The mean nearest-neighbour distance of GaAs (zinc blende) as a function of pressure

At which pressure does GaAs (zinc blende) have a mean nearest-neighbour distance of 2.437 Å, within 0.003 Å? Calculations with PBEsol in Quantum ESPRESSO provide the answer. The calculations can only be run at the following settings: 0, 1.5, 3 and 6 GPa.

We start at 0 GPa and obtain 2.451 Å.

As pressure usually brings the atoms closer together, and the present value is too high, the search moves towards 1.5 GPa. With this setting we obtain 2.435 Å.

This agrees with the target within the tolerance, which concludes the search.

If we interpolate between the runs, the value 2.437 Å itself is reached at roughly 1.31 GPa.